Search over biaxial strain in the (001) plane for a target volume per atom in Hf2NiRu (P4/mmm)

The task was to find the biaxial strain in the (001) plane at which the volume per atom of Hf2NiRu (P4/mmm) reached 16.16 Å³, within 0.03 Å³. This was determined with PBEsol calculations in VASP. Runs were restricted to -1, 0, +1 and +2 %.

Run one was done at 0 % and gave 15.96 Å³. It was known that stretching a crystal usually gives it more volume. As the current value was too low, the search moved to +1 %, which gave 16.11 Å³. The last step went the right way but not far enough, so the next run was at +2 %. It gave 16.25 Å³. Although 16.16 Å³ fell between the results for +1 % and +2 %, neither was within the tolerance, and these two settings were adjacent. The closest run was +1 %, which gave 16.11 Å³. By linear interpolation, the target corresponded to about +1.4 %.

A complete log of the runs, in order of execution, follows.

```
strain (%)  volume per atom (Å³)
0                          15.96
1                          16.11
2                          16.25
```